A crystal with a prescribed volume per atom from among crystals that contain niobium

The question here is which of 8 crystals that contain niobium has a volume per atom of 10.84 Å³, to within 0.10 Å³. I calculated the volume per atom of the candidates one after another with PET-OMat-S, using UPET.

The table below gives the known mean atomic mass of every candidate.

```json
[
  {"candidate": "TiNbAl2Cu4", "structure": "P4/mmm", "mean atomic mass (u)": 56},
  {"candidate": "NbPtIrMo5", "structure": "Pmm2", "mean atomic mass (u)": 120},
  {"candidate": "Nb4SiC3", "structure": "P6_3/mmc", "mean atomic mass (u)": 54},
  {"candidate": "TaNbN2", "structure": "Pmc2_1", "mean atomic mass (u)": 75},
  {"candidate": "NbV2Al", "structure": "Ama2", "mean atomic mass (u)": 55},
  {"candidate": "TiNb4CN4", "structure": "C2/m", "mean atomic mass (u)": 49},
  {"candidate": "Nb3VSe6", "structure": "P6_322", "mean atomic mass (u)": 80},
  {"candidate": "Ti3Nb2Cu5", "structure": "P3m1", "mean atomic mass (u)": 65}
]
```

For crystals that contain niobium, previous results indicate that the volume per atom is mostly larger when the mean atomic mass is higher. This guided my selection. I began with NbV2Al and found a volume per atom of 15.21 Å³. With the result too high, I selected TiNb4CN4, which has a lower mean atomic mass of 49 u. It yielded 10.89 Å³. This matches the target of 10.84 Å³ within the tolerance, so the search ended here after two runs.